**Searching crystals of three elements for a wanted bulk modulus**

The task is to find, among 12 crystals of three elements, a crystal with a bulk modulus of 160.0 GPa give or take 6.0 GPa. We work through the candidates one by one, using HSE06 in the unnamed code. For each candidate, the mean nearest-neighbour distance is already known from earlier calculations. The values are collected in the following table.

| candidate | structure | mean nearest-neighbour distance (Å) |
|---|---|---|
| BaTiO3 | R3m | 2.037 |
| MgCd3S4 | P-43m | 2.492 |
| Ge3Sn3N8 | Imm2 | 1.986 |
| Al4SbAs3 | Pm-3m | 2.691 |
| CdBiO3 | R3 | 2.160 |
| Y3InN | Pm-3m | 2.600 |
| SrTiO3 | R3m | 2.051 |
| Si3Sn3N8 | Imm2 | 1.893 |
| Sc2InN3 | I4/mmm | 2.227 |
| Lu4SeS3 | Pm-3m | 2.721 |
| Al4Sb3As | Pm-3m | 2.804 |
| NaTaO3 | cubic perovskite | 2.133 |

For crystals of three elements, earlier results point to an opposite trend: a larger mean nearest-neighbour distance mostly means a lower bulk modulus. That trend guides our choice.

Our first calculation is for NaTaO3, with a result of 217.2 GPa. We are too high, which points to a crystal with a larger mean nearest-neighbour distance. With 2.492 Å, MgCd3S4 fits, and it gives 59.1 GPa. A linear estimate from the last two results suggests a mean nearest-neighbour distance of roughly 2.263 Å. Sc2InN3, with 2.227 Å, is the nearest candidate left, and its result is 207.3 GPa. After three runs, we have to stop here. The results and the search rule point to a mean nearest-neighbour distance somewhere from 2.227 Å to 2.492 Å, and no candidate we have not yet tried lies in that window. The nearest we came was Sc2InN3's value of 207.3 GPa.